The task was to set the biaxial strain in the (0001) plane so that Zn2GeSnO6 (R3) had a volume per atom of 10.94 Å³, within 0.02 Å³. Calculations with SevenNet-l3i5 in SevenNet answered it. The available settings were -1.5, -0.75, 0, +0.75 and +1.5 %. No others could be used.

We started at 0 %. The result was 10.85 Å³.
Stretching a crystal usually gives it more volume. The value so far was too low, so this fixed the side to search. We ran +0.75 % and obtained 10.95 Å³.
This was within the tolerance. The search stopped.